The aim is to find, among 10 crystals of space group P3m1, a crystal with an elastic constant C13 of 87 GPa, allowing 2 GPa. Calculations with MACE-MPA-0+D3(BJ) in MACE are done for one candidate after another.

As a starting point, the following table gives the mean nearest-neighbour distance of each candidate, taken from earlier calculations.

```json
[
  {"candidate": "CdHgTeSe", "mean nearest-neighbour distance (Å)": 2.7100},
  {"candidate": "BiPTe2", "mean nearest-neighbour distance (Å)": 2.9037},
  {"candidate": "GaAlAs2", "mean nearest-neighbour distance (Å)": 2.4572},
  {"candidate": "La2LuYO6", "mean nearest-neighbour distance (Å)": 2.2980},
  {"candidate": "GaAlP2", "mean nearest-neighbour distance (Å)": 2.3621},
  {"candidate": "Al2TeSe", "mean nearest-neighbour distance (Å)": 2.5362},
  {"candidate": "Al6SbAs5", "mean nearest-neighbour distance (Å)": 2.4624},
  {"candidate": "Sn4SeS7", "mean nearest-neighbour distance (Å)": 2.5848},
  {"candidate": "GaAlSb2", "mean nearest-neighbour distance (Å)": 2.6540},
  {"candidate": "Ga3In5S8", "mean nearest-neighbour distance (Å)": 2.4714}
]
```

Earlier results for crystals of space group P3m1 show that those with a larger mean nearest-neighbour distance mostly have a lower elastic constant C13. This trend guides the choice among the candidates.

The search starts with Sn4SeS7, whose elastic constant C13 is found to be 12 GPa. This is too low, so a crystal with a smaller mean nearest-neighbour distance is chosen next: GaAlP2, with a mean nearest-neighbour distance of 2.3621 Å. It gives 49 GPa. That falls short of the target, which points to a smaller mean nearest-neighbour distance. The next candidate is La2LuYO6 (2.2980 Å), and it yields 88 GPa. Since this result falls within the tolerance, this is the crystal that was sought, found after three runs.